The minimum direct gap of W2TeSe3 (P3m1) is to reach 1.61 eV, within 0.01 eV, by choice of the strain along [11-20] under uniaxial stress. Runs use GLLB-SC in GPAW. All calculations used structures relaxed earlier with rev-vdW-DF2. Calculations can be run at -3, -2, -1 and 0 % only.

At -1 % the result is 1.54 eV. The result lies below the target, and a single run gives no direction. The run at -2 % gives 1.61 eV. That is close enough to the target, so the search stops here.